The question is which biaxial strain in the (10-10) plane gives HfSi4GeN8 (R3m) a minimum direct gap of 1.59 eV, with a tolerance of 0.01 eV. optB88-vdW calculations in CP2K 2026.2 settle it. Before these calculations, all structures had been relaxed with LDA. The choice is limited to -3, -2, -1 and 0 %, since calculations are possible at these settings and at no others.

Starting at -2 %, the result is 1.65 eV. That is too high, and one run does not show which way to go, so a second run follows at 0 %. It gives 1.73 eV. The last two runs, joined by a straight line, point to about -3.5 %. At -3 %, the nearest available setting, the result is 1.59 eV. This is within the tolerance. The search is complete after three runs.